Finding a crystal with a chosen formation energy among crystals that contain lanthanum

Which of 12 crystals that contain lanthanum has a formation energy of -1.115 eV/atom, within 0.100 eV/atom? We calculate the formation energy with MACE-MPA-0 in MACE 0.3.16, one candidate at a time.

Earlier calculations give us a starting point: the mean nearest-neighbour distance of each candidate, shown in the table below.

\begin{tabular}{lr}
\hline
candidate & mean nearest-neighbour distance (Å) \\
\hline
LaAgBiSb (P4/nmm) & 3.1033 \\
LaLuO3 (Pnma) & 2.2374 \\
LaTiRu2O6 (R3) & 2.0539 \\
CaLaSn2O6 (R32) & 2.1814 \\
LaZrN2 (R-3m) & 2.3868 \\
LaVGe3 (P6\_3/mmc) & 2.6476 \\
LaTi2AlO6 (Pmn2\_1) & 1.9470 \\
LaTaPb2O6 (C2/m) & 2.1563 \\
LaLu3Al4O12 (Im-3m) & 1.9986 \\
La3ReO8 (Cmcm) & 2.0964 \\
LaAl2BiO6 (R3) & 2.0210 \\
La3Pd3As4 (I-43d) & 2.7714 \\
\hline
\end{tabular}

Earlier results show that, for crystals that contain lanthanum, the formation energy is mostly higher where the mean nearest-neighbour distance is larger. This is the rule we use to pick candidates. First up is LaAgBiSb. Its formation energy is -0.708 eV/atom. The result is above the target. We therefore move to a smaller mean nearest-neighbour distance and try La3Pd3As4 (2.7714 Å), which gives -1.051 eV/atom. So this crystal is the one we were searching for, and we can stop here.